### Which of the crystals of space group Pm-3m that contain oxygen has the wanted transverse speed of sound?

Which of 12 crystals of space group Pm-3m that contain oxygen has a transverse speed of sound of 2.98 km/s, within 0.06 km/s? The transverse speed of sound is calculated with MACE-MPA-0 in MACE, one candidate at a time. The following table gives the mean atomic mass, which is known in advance for all candidates:

| candidate | mean atomic mass (u) |
|---|---|
| NbO | 54 |
| Ca4Se3O | 52 |
| SbO | 69 |
| Eu3CoO4 | 72 |
| Ti4O | 41 |
| BaCd3O4 | 67 |
| Ba3CdO4 | 74 |
| Yb4S3O | 101 |
| Sc3InO | 53 |
| Eu3CdO4 | 79 |
| Sr3SiO | 61 |
| Ba3ZnO | 99 |

Among crystals of space group Pm-3m that contain oxygen, earlier results show that a higher mean atomic mass mostly goes with a lower transverse speed of sound. We use this to choose the next candidate. The search begins with BaCd3O4, whose transverse speed of sound is 2.62 km/s. That is too low, so the next candidate should have a lower mean atomic mass: NbO, with 54 u. It gives 3.68 km/s. From a linear estimate based on the last two results, the target lies near a mean atomic mass of 63 u. We take Sr3SiO (61 u) and get 3.00 km/s. The search among the candidates therefore ends with this crystal, whose result lies within the tolerance.